To find out which strain along [001] under uniaxial stress gives VCu3S4 (P-43m) a volume per atom of 20.21 Å³, within 0.03 Å³, we carry out a series of MS-B86bl calculations in VASP. Calculations are available only at the following settings: 0, +1.2, +2.4 and +3.6 %.

At 0 %, the first run gives 19.68 Å³. With the result too low, we can rely on a simple physical fact: stretching a crystal usually gives it more volume. The setting that this suggests next is +1.2 %, and it gives 19.84 Å³. A straight line through the last two runs reaches the target at about +4.0 %. The nearest available setting is +3.6 %, which gives 20.20 Å³. The result lies within the tolerance of the target value, so no further runs are needed.